Out of 14 crystals of space group Pmn2_1, the aim was to find one with a Young's modulus of 99.8 GPa, allowing 10.0 GPa. Candidates were calculated one after another with PBEsol in VASP.

The table below lists the mean nearest-neighbour distance of each candidate, taken from earlier calculations.

| candidate | mean nearest-neighbour distance (Å) |
|---|---|
| RuAsN | 1.968 |
| TiWO4 | 1.941 |
| TiSiO4 | 1.824 |
| Zn2TeSe | 2.487 |
| Cd2TeS | 2.596 |
| OsSnO | 2.113 |
| Pb2SeS | 2.953 |
| AlCuSe2 | 2.357 |
| AlGa2SbAs2 | 2.482 |
| FeSbI | 2.515 |
| NiRuGe2 | 2.399 |
| In2SbAs | 2.681 |
| AlInS2 | 2.354 |
| NiPtSi2 | 2.345 |

The choice was guided by earlier results for crystals of space group Pmn2_1: among them, a larger mean nearest-neighbour distance mostly came with a lower Young's modulus.

A first run was made for NiRuGe2, giving 227.8 GPa.

Since the last result was too high, a candidate with a larger mean nearest-neighbour distance was taken. For In2SbAs (2.681 Å), 59.2 GPa was obtained.

According to a straight line through the two latest points, the target corresponded to a mean nearest-neighbour distance near 2.613 Å. We chose Cd2TeS, whose mean nearest-neighbour distance of 2.596 Å came closest, and obtained 42.4 GPa.

Contrary to the rule of thumb, the value for Cd2TeS lay further from the target, which showed that mean nearest-neighbour distance alone did not decide the outcome. We continued. Since the value was below the target, the search moved to a smaller mean nearest-neighbour distance with AlGa2SbAs2, at 2.482 Å, which gave 93.2 GPa.

This crystal met the target within the tolerance, and the search ended after four runs.